The question considered here is which of 10 crystals of space group P-6m2 has a band gap of 1.438 eV, within 0.090 eV. The band gap is calculated for one candidate at a time with BLYP in SIESTA 5.4.2. Structural relaxation preceded these calculations and was carried out with PBEsol. The mean atomic mass is already known for each candidate and is listed below:

```
candidate	mean atomic mass (u)
TiTaCo6	73
AlGaIn2Se6	80
Sc7V	46
AlGaIn2S6	52
Co6NiPt	76
Al2GaInO6	33
YTlAgAuO4	83
AlGaIn2O6	42
Lu2Cl3F3	64
GaInBi2O6	70
```

The selection is guided by a trend found earlier for crystals of space group P-6m2: those with a higher mean atomic mass tend to have a smaller band gap.

The first candidate is YTlAgAuO4, for which the band gap comes out as 0.000 eV. As the result falls short of the target, the next candidate should have a lower mean atomic mass. Lu2Cl3F3, with 64 u, gives 4.250 eV. According to a linear estimate, a mean atomic mass of approximately 77 u should meet the target. The nearest of the remaining crystals is Co6NiPt, whose mean atomic mass is 76 u, and the calculation gives 0.000 eV. Drawing a straight line through the last two points, one expects the target at a mean atomic mass of roughly 72 u. TiTaCo6, with 73 u, lies nearest to this and yields 0.000 eV. Since the value is too low, GaInBi2O6 is calculated next, its mean atomic mass (70 u) being lower. The result is 1.431 eV. This value agrees with the target of 1.438 eV within the tolerance, so this crystal is the one sought.